The goal is a crystal with an elastic constant C11 of 258 GPa, within 9 GPa, from a pool of 13 crystals that contain magnesium. Calculations with MACE-MPA-0, run in MACE 0.3.16, check the candidates one by one. Earlier calculations give the formation energy of each candidate, as listed below.

```
candidate      structure  formation energy (eV/atom)
MgGeBiN             P3m1                     −0.1254
MgRh2O4           spinel                     −1.3959
MgZnCd2Sn4O12         R3                     −1.7669
RbMg2AsSe          I-4m2                     −0.7751
Mg2Mn3AlSe8         R-3m                     −0.7330
RbMgScN2           P-4m2                     −0.7953
MgNi2Ge          Heusler                     −0.2877
Mg3CuO4            Pm-3m                     −2.2868
MgZnSe2             R-3m                     −0.8168
Mg2Zn3Se5            R3m                     −0.9289
MgSc2HfO6             R3                     −3.4996
Ca2MgGe2Pb         P-4m2                     −0.2515
Mg4HgO5             R-3m                     −2.2781
```

Earlier results for crystals that contain magnesium show that those with a higher formation energy mostly have a lower elastic constant C11. This guides the choice of the next candidate.

Calculated first, Ca2MgGe2Pb yields an elastic constant C11 of 44 GPa. Since the result is too low, the search turns to Mg4HgO5, whose formation energy is lower at −2.2781 eV/atom. Its result is 262 GPa. This crystal meets the target, and the search stops here.